Our task is to find the pressure that brings the elastic constant C11 of Pd (fcc) to 245 GPa, within 2 GPa. Each trial is a calculation with PET-OMAD-S, run in UPET. Only a fixed set of settings can be run: 0, 2, 4, 6 and 8 GPa.

The search begins at 0 GPa, and this run gives 220 GPa. The opening run, at one extreme of the settings, fell short of the target. Because of this, only settings on one side are left. We try 4 GPa next and obtain 237 GPa. A linear estimate from the last two runs puts the target at about 5.9 GPa. The closest setting we can use is 6 GPa, and it gives 244 GPa. The result lies within the tolerance, so no further runs are needed.